### Screening crystals that contain bismuth by formation energy

Which of 14 crystals that contain bismuth has a formation energy of -2.721 eV/atom, within 0.100 eV/atom? Candidates are calculated one by one with PBEsol in CP2K 2026.2. Volume per atom of the candidates, from earlier calculations:

```
candidate            volume per atom (Å³)
Os2Bi2O7 (Fd-3m)                   12.756
La2AlBiO6 (P4/mmm)                 14.303
KCdBi (P4/nmm)                     33.736
V2BiSbO8 (P422)                    12.483
LuAl2BiO6 (R3)                     10.683
K5Sr2Bi3 (I4/mmm)                  43.883
Au2Bi (P6_3/mmc)                   21.558
RhBi (NiAs type)                   21.764
Sr2NbBiO6 (P4/mmm)                 15.422
LaCu2BiSe2O2 (P4mm)                17.714
Ca6BiPCl6 (P4/mmm)                 28.233
AuBiS4 (P2/m)                      22.805
KHf2BiO6 (I-42m)                   13.312
Bi3SbTe5Se (Cm)                    32.966
```

Among crystals that contain bismuth, earlier results link a larger volume per atom to a higher formation energy in most cases. The search uses this to pick the next candidate. The first crystal calculated is KCdBi, with a formation energy of -0.299 eV/atom. The result is above target, so LuAl2BiO6, with a smaller volume per atom of 10.683 Å³, is next. It gives -2.666 eV/atom. This crystal is the one the search was looking for.